Finding the biaxial strain in the (0001) plane at which NiCu (R-3m) reaches a target density

For NiCu (R-3m), which biaxial strain in the (0001) plane brings the density to 8.67 g/cm³? We accept a result within 0.03 g/cm³. Calculations are done with EAM, using LAMMPS 22 Jul 2025. The setting is limited to a fixed set. It can take -2, -1, 0, +1 and +2 %, and nothing in between.

The first run is at 0 %. It gives 8.90 g/cm³. So far the value is too high. Physics helps here: stretching a crystal usually lowers its density. The next run therefore uses +1 % and gives 8.77 g/cm³. The linear estimate from the last two runs is about +1.8 %. We take +2 %, the closest available setting. The result is 8.65 g/cm³. That is close enough to 8.67 g/cm³. We stop here.

Below are all the runs from above. They appear in the order in which they were made.

| strain (%) | density (g/cm³) |
|---|---|
| 0 | 8.90 |
| 1 | 8.77 |
| 2 | 8.65 |